## In-plane stress of Ge (diamond) as a function of biaxial strain in the (111) plane

At which biaxial strain in the (111) plane does the in-plane stress of Ge (diamond) equal -2.7 GPa, within 0.4 GPa? Tersoff calculations in LAMMPS are used to answer this. Runs are available at -2, -1, +1 and +2 % and at no intermediate or further settings.

The run at -2 % is the first and gives -3.9 GPa. It is known that more stretching needs more tensile stress. With the current value too low, this points to -1 % as the next setting. The run gave -1.9 GPa. The results for the neighbouring settings -2 % and -1 % enclose -2.7 GPa, but both miss it by more than the tolerance. The search therefore finds no suitable setting. The closest value is -1.9 GPa for -1 %, and a straight line between the two results gives about -1.4 %.